Finding the share of In replaced by Al at which GaInO3 (P6_3/mmc) reaches a target volume per atom

To find out at which share of In replaced by Al the volume per atom of GaInO3 (P6_3/mmc) equals 10.12 Å³ to within 0.10 Å³, a series of PBE calculations was run in VASP. Only the settings 0, 25, 50, 75 and 100 % were available for the runs.

At 25 %, the first calculation gives 11.54 Å³. Because the value is too high and the direction is not yet known, the next run was made at 50 %, and it gives 11.06 Å³.

The last two runs give a straight line that meets the target at roughly 99 %, and the run at the closest available setting, 100 %, gives 10.11 Å³. As this falls within the allowed deviation from 10.12 Å³, the search stopped here, having taken three runs in total.